**Solution: choosing one of the crystals that contain calcium by its volume per atom**

I search 11 crystals that contain calcium for a volume per atom of 34.730 Å³, allowing 1.000 Å³. One candidate at a time, I compute the volume per atom with PET-OMAD-S in UPET.

The mean atomic mass of each candidate is already known and listed below.

| candidate | structure | mean atomic mass (u) |
|---|---|---|
| CaH2 | Pnma | 14.0 |
| Sr3Ca3V4O14 | Cmmm | 33.8 |
| CaF2 | fluorite | 26.0 |
| Ca2SeS | P-6m2 | 47.8 |
| Ca4SiBr4 | P-43m | 56.4 |
| Ca2TiSiO6 | P4/mmm | 25.2 |
| Ba2CaTeO6 | I4/m | 53.8 |
| NaCaI3 | Pnma | 88.8 |
| CaHfO2F2 | R3m | 48.1 |
| CaHfAl2O6 | P4/mmm | 36.9 |
| CaGeBN | P4/nmm | 34.4 |

Earlier results for crystals that contain calcium show that those with a higher mean atomic mass mostly have a larger volume per atom. I use this to choose the next candidate. First I calculate CaGeBN: 13.767 Å³. Too low. I move to a higher mean atomic mass and choose NaCaI3 (88.8 u), which gives 38.029 Å³. Too high. I move to a lower mean atomic mass and choose Ca4SiBr4 (56.4 u), which gives 34.425 Å³. That matches the target of 34.730 Å³ within the tolerance, so I stop here.